Searching crystals of space group R3 for a chosen band gap

Among 10 crystals of space group R3, one with a band gap of 3.335 eV within 0.200 eV is the goal. We compute the band gap candidate by candidate with PBE in VASP 6.6.1. The following table reports the formation energy of each candidate as known from earlier calculations.

| candidate | formation energy (eV/atom) |
|---|---|
| YAl2InO6 | -2.66 |
| Sc3AlO6 | -3.36 |
| HfZn2SiO6 | -2.32 |
| TaV2MoS6 | -0.84 |
| SrHfFe2O6 | -2.26 |
| Sc3InO6 | -3.02 |
| Li2NbAsO6 | -2.04 |
| CoNi3O6 | -0.87 |
| Ti2MnZnO6 | -2.41 |
| Mg2Zn2Ge3SnO12 | -1.82 |

Earlier results for crystals of space group R3 show that those with a higher formation energy mostly have a smaller band gap, and this guides the choice of the next candidate.

A calculation for CoNi3O6, the first candidate, yields 0.000 eV.

Too low, so we pick a crystal with a lower formation energy. The choice is YAl2InO6, at -2.66 eV/atom, which gives 3.222 eV.

This crystal is the one the search looks for, so the search ends.